I look for the strain along [010] under uniaxial stress that gives Fe2NiPt (P2/m) a Fermi velocity of 3.22 ×10⁵ m/s, within 0.02 ×10⁵ m/s. Method: PBE, run in VASP. The available settings are -1.5, 0, +1.5 and +3 %, and nothing in between.

First run, at 0 %: 3.09 ×10⁵ m/s.

The value is too low, and one run gives no direction. Second run at −1.5 %: 3.21 ×10⁵ m/s. That meets the target of 3.22 ×10⁵ m/s, and I end the search.